Among 13 crystals that contain antimony, we searched for one with a volume per atom of 19.08 Å³ to within 0.90 Å³. Each candidate was calculated in turn with PBEsol as implemented in VASP.

Each candidate is listed below with its known mean atomic mass.

```
candidate          mean atomic mass (u)
NbSbO4 (P4/mmm)                   46.44
TiGeSb (P4/nmm)                   80.75
VFeSb2O6 (R3)                     44.63
Fe8PbSbAs2 (I4mm)                 77.13
Rb2LiSbI6 (Fm-3m)                106.10
Sb10Te3 (R-3m)                   123.11
Tl2CdSnSb4 (Cm)                  140.87
Si2BiSbO8 (I-4m2)                 42.91
NaSbN2 (I-42d)                    43.19
TlSn2SbO6 (Amm2)                  65.96
AuSb3 (I4/mmm)                   140.56
AlIn3SbAsP2 (Cm)                  78.76
Au12Sn3Sb (Pmm2)                 177.60
```

The search is guided by a trend seen in earlier results for crystals that contain antimony. In these, a higher mean atomic mass is mostly accompanied by a larger volume per atom.

For the first candidate, Fe8PbSbAs2, the volume per atom came out as 14.25 Å³.

Since the value was below the target, we chose a crystal with a higher mean atomic mass. The choice was TiGeSb, at 80.75 u, which gave 18.34 Å³.

It is therefore the crystal that was looked for. The search required two runs.